Searching crystals of space group I-4 for a chosen effective electron mass

The aim is to find, among 9 crystals of space group I-4, a crystal with an effective electron mass of 0.42 mₑ, allowing 0.01 mₑ. Calculations with HSE06 in VASP 6.6.1 are done for one candidate after another.

As a starting point, the following table gives the minimum direct gap of each candidate, taken from earlier calculations.

\begin{tabular}{lr}
\hline
candidate & minimum direct gap (eV) \\
\hline
Li2InBS4 & 4.2 \\
AlAg2BSe4 & 2.4 \\
Ca2SiSnP4 & 2.6 \\
In4SeC2S & 1.3 \\
Cd2SiSnP4 & 2.0 \\
InCdAgSiSe4 & 1.7 \\
Ga4SeC2S & 2.2 \\
SiSnPb2P4 & 0.8 \\
Al4SeC2S & 2.3 \\
\hline
\end{tabular}

Within crystals of space group I-4, earlier results link a larger minimum direct gap to a larger effective electron mass in most cases, which offers a guide for the search.

1. We begin with AlAg2BSe4, for which the calculation gives 0.16 mₑ.
2. This is too low, so a crystal with a larger minimum direct gap is chosen next: Li2InBS4, with a minimum direct gap of 4.2 eV. It gives 0.42 mₑ.

The search thus ends with this crystal, which matches the target of 0.42 mₑ within the tolerance. In total it took two runs.